Question: for which strain along [0001] under uniaxial stress is the band gap of Ga2AsP (R3m) equal to 0.355 eV, within 0.010 eV? I settle it with calculations at the LDA level in GPAW. The structures used here had already been relaxed with PBE. The settings available to me are 0, +0.8, +1.6 and +2.4 %, and nothing in between.

A first run at 0 % yields 0.562 eV. Starting from the extreme setting gave a value that is too high, so I move inward to +0.8 %. The result is 0.498 eV. A linear estimate from the last two runs puts the target at about +2.59 %. I use the nearest setting, +2.4 %, and obtain 0.355 eV. The result lies within the tolerance, and I end the search.